Calculations with SevenNet-0 in SevenNet were used to establish at which share of Fe replaced by Au the lattice parameter a of Fe5Co2Ni2Pt (P4mm) comes to 2.6669 Å, with a tolerance of 0.0010 Å. Runs can be carried out at 0, 5, 10 and 20 % and at no other settings.

The search was started at 10 %, where a value of 2.6416 Å was obtained.

Being below the target, this value calls for a second run to show which way to go. At 20 %, 2.6675 Å was obtained.

The required value of 2.6669 Å is reproduced within the tolerance. No further settings were tried.